The aim of this search is to find the pressure at which the Fermi velocity of Si2SnC (Pmm2) reaches 8.557 ×10⁵ m/s, within 0.020 ×10⁵ m/s. The question is answered with PBE calculations in the unnamed plane-wave code. Runs can be carried out only at 0, 3, 6, 9 and 12 GPa, so the answer has to be found among these settings.

The search begins at 0 GPa, where the result is 8.293 ×10⁵ m/s.

The search began at one of the two extreme settings, and the value obtained there was too low. This leaves only the settings on a single side as options, and 6 GPa was run next. It gave 8.565 ×10⁵ m/s.

This is within the tolerance, and the search ends here after two runs.

Between the runs, an interpolation places the exact value of 8.557 ×10⁵ m/s at about 5.82 GPa.